We search 12 crystals of three elements for one with a longitudinal speed of sound of 6.62 km/s (to within 0.10 km/s), calculating candidates one by one with PBEsol in SIESTA 5.4.2.

The candidates and their known mean atomic mass are as follows.

```
candidate   structure  mean atomic mass (u)
LiNbO3            R3c                  29.6
KGa2In        Heusler                  73.3
MnCdSe2           R3m                  81.3
Na2SnO3          Cmcm                  35.4
MgZnSe2           R3m                  61.9
BaMgSi         P4/nmm                  63.2
In5Sb3As2       I-4m2                 108.9
HfNbO4          I-4m2                  55.9
CdAsP      I2_12_12_1                  72.8
ZrSn3S8          R-3m                  58.7
La3InC          Pm-3m                 108.7
TiCrH            Amm2                  33.6
```

Since earlier results for crystals of three elements mostly pair a higher mean atomic mass with a lower longitudinal speed of sound, we choose candidates accordingly.

The first candidate is KGa2In, with a longitudinal speed of sound of 2.92 km/s.

Since the value falls short, we try LiNbO3, whose mean atomic mass is lower at 29.6 u. It gives 6.65 km/s.

That matches the target of 6.62 km/s, so this is the crystal sought.